To find the share of F replaced by Cl at which Cs2PtF6 (Fm-3m) attains a band gap of 3.489 eV, within 0.030 eV, we performed a series of HSEsol calculations with VASP. Structural relaxation had been carried out separately with r2SCAN before the properties were computed. Since runs are possible only at 0, 16.7, 50, 83.3 and 100 %, the answer is restricted to these values.

At 16.7 %, the initial run gives 4.214 eV. As this exceeds the target and the direction of the dependence was not yet known, we made a second run at 50 % and obtained 3.508 eV. This is close enough to the target of 3.489 eV to fall within the tolerance, which ended the search.